This section searches 12 crystals of space group Pmm2 for an effective electron mass of 0.353 mₑ, with a tolerance of 0.020 mₑ. The effective electron mass is calculated for each candidate in turn, with PBEsol in Quantum ESPRESSO 7.5. Earlier calculations provide the band gap for all candidates, shown in the table.

```
candidate    band gap (eV)
KLiTa2O6              2.15
CaHf2PbO6             3.26
Ca2ZrSnO6             2.66
Al3InSb2As2           0.38
CaZnSO                1.85
Al2In4AsP5            1.04
RbLiTa2O6             2.14
Ba3ZrTi2O9            2.16
Hf3GeO8               2.06
BaSrZr2O6             3.24
NaZn2TlF6             3.72
NaLiTa2O6             2.20
```

Earlier results for crystals of space group Pmm2 show that those with a larger band gap mostly have a larger effective electron mass. This guides the choice of the next candidate.

1. The first candidate is RbLiTa2O6, with an effective electron mass of 0.468 mₑ.
2. Too high, so CaZnSO is tried next, with a smaller band gap of 1.85 eV. Its result is 0.340 mₑ.

Since the value is within the tolerance, this crystal is the answer, and no further crystals need to be checked.